### Biaxial strain in the (100) plane and the density of BaSrTi2O6 (P4/mmm)

The target was a density of 5.51 g/cm³, within 0.02 g/cm³, for BaSrTi2O6 (P4/mmm), to be reached by choosing the biaxial strain in the (100) plane. The calculations were done with revPBE in SIESTA. No runs were possible at settings other than -2.4, -1.2, 0, +1.2 and +2.4 %.

The search began at 0 %, which gave 5.40 g/cm³. The last value was too low. The next setting, -2.4 %, was taken from the side indicated by the fact that stretching a crystal usually lowers its density, and the run gave 5.56 g/cm³.

From the last two runs, a linear estimate placed the target near -1.6 %. The closest setting that could be used was -1.2 %, where the value was 5.48 g/cm³. No setting met the target. The target of 5.51 g/cm³ lay between the results for the neighbouring settings -2.4 % and -1.2 %, but neither result was within the tolerance. The closest was -1.2 %, with 5.48 g/cm³. A straight line between the two results reaches the target at about -1.6 %.